**Solution: choosing one of the crystals that contain zirconium by its volume per atom**

Here I look among 10 crystals that contain zirconium for one with a volume per atom of 21.47 Å³ within 0.50 Å³, calculating each candidate in turn with PET-OMat-S in UPET. Below is the mean atomic mass of every candidate, known before the search.

```
candidate  structure  mean atomic mass (u)
ZrCr2MoN4       P3m1                 43.40
Zr6Sn2B        P-62m                 88.40
ZrHf4N5       I4/mmm                 87.52
ZrCr2       P6_3/mmc                 65.07
ZrMoCN           R3m                 53.30
Zr4Al3C6    P6_3/mmc                 39.84
CaZrPN           R3m                 44.07
ZrRu2N3        P-3m1                 55.90
LuZrSb        I4/mmm                129.32
CaSc2ZrO6     P2_1/c                 31.72
```

Earlier results for crystals that contain zirconium show that those with a higher mean atomic mass mostly have a larger volume per atom. I use this to choose the next candidate.

The first candidate is ZrMoCN. Its volume per atom is 11.34 Å³. Since that falls short, I pick LuZrSb, with the higher mean atomic mass of 129.32 u. Its result is 24.43 Å³. To bring the value down I need a lower mean atomic mass, so I calculate ZrHf4N5 (87.52 u) and find 11.75 Å³. The value is too low, so the next candidate is Zr6Sn2B, with a higher mean atomic mass of 88.40 u. It yields 20.92 Å³. After four runs, the results and the rule that guided the search place the wanted crystal at a mean atomic mass between 88.40 u and 129.32 u. None of the candidates I have not yet tried has a mean atomic mass in that range, so the search ends without a match. The closest result I obtained was that of Zr6Sn2B, at 20.92 Å³.